One of 11 films that contain arsenic is wanted whose electron affinity is 4.490 eV within 0.030 eV. The electron affinity comes from PBEsol runs in GPAW, one crystal per run.

Table: band gap of each candidate, from earlier calculations.

```
candidate	crystal structure	film	band gap (eV)
GaAlAs2(110)	I-42d	10.0 Å	0.7
In3SbAsP(100)	Imm2	10.9 Å	0.5
AlInAs2(11-20)	R3m	6.2 Å	0.4
AlAs(110)	zinc blende	14.2 Å	0.7
Al3In2As5(100)	Imm2	6.2 Å	0.4
Ir2SbAsS2(001)	P2_1	11.8 Å	0.4
AlGa2In2As5(010)	Cm	8.2 Å	1.1
BAs(110)	zinc blende	15.2 Å	0.2
CdSiAs2(11-20)	R3m	4.1 Å	1.1
Ga2AsN(11-20)	P3m1	5.4 Å	0.6
BeGeAs2(11-20)	P3m1	9.5 Å	0.5
```

Among films that contain arsenic, a larger band gap has mostly gone with a smaller electron affinity in earlier results, and the search uses this. The calculation for BAs(110), the first candidate, yields 4.900 eV. Too high, so next comes a crystal with a larger band gap: Ga2AsN(11-20), at 0.6 eV. It gives 4.496 eV. This crystal is the one sought, and the search ends here.